This section searches for the pressure that brings the lattice parameter a of Ba2MgWO6 (Fm-3m) to 8.173 Å, to within 0.010 Å, using PET-OMat-S calculations in UPET. Runs are possible at 0, 2.5, 5 and 10 GPa, and not at any setting in between.

Starting at 0 GPa, the calculation gives 8.229 Å. It is known that pressure usually shortens the lattice parameters. As the value obtained so far is too high, the search moves to 5 GPa, and the result there is 8.123 Å. Following a straight line through the last two runs, the target lies near 2.6 GPa. The next run uses 2.5 GPa, the nearest setting, and gives 8.172 Å. The result lies within the tolerance, and the search stops here.